Finding the share of Nb replaced by As that gives Nb (bcc) the wanted lattice parameter a

So, for Nb (bcc), we're looking for the share of Nb replaced by As where the lattice parameter a comes out at 3.2617 Å, within 0.0007 Å. Each run is a PBEsol calculation in the unnamed code. The runs available to us cover 0, 3.12, 6.25 and 12.5 %, and nothing in between.

Our first run is at 0 %, and it returns 3.2705 Å. Look at where we started: an end of the range, and the value was already too high. Only one direction is left, so we go to 6.25 %, which gives 3.2621 Å. Close enough to 3.2617 Å, and the search ends after two runs.